Calculations with PET-OMat-S in UPET are used to find the biaxial strain in the (100) plane that gives Sr3Ru2O7 (I4/mmm) a mean nearest-neighbour distance of 2.1273 Å, with a tolerance of 0.0020 Å. Runs are available at -2.25, -1.5, -0.75 and 0 % and at no intermediate or further settings.

The first run, at 0 %, gives 2.1357 Å. The result so far is too high. Since stretching a crystal usually moves its atoms apart, the next run used -1.5 %, which gave 2.1149 Å. A linear estimate from the last two results gives about -0.61 %. The closest setting that can be used is -0.75 %, and it gives 2.1263 Å. This is within the tolerance, so the search ends after three runs.